**The strain normal to the plane of ZrHf2TiO8 (P2) as a function of biaxial strain in the (001) plane**

We want to find the biaxial strain in the (001) plane at which ZrHf2TiO8 (P2) has a strain normal to the plane of −2.552 %, to within 0.300 %. The calculations use PET-MAD-S 1.6 in UPET 0.3.1. In this set of calculations, runs are possible at -2, -1, +1 and +2 % and nowhere in between.

A first run at −1 % comes out at 1.424 %. We are too high at the moment. Recall that a crystal that is stretched in a plane usually gets thinner across it. Following that, we try +1 % next, which gives −1.298 %. A straight line through the last two runs reaches the target at about +1.9 %. The nearest available setting is +2 %, and it gives −2.524 %. That meets the target, so we stop after three runs.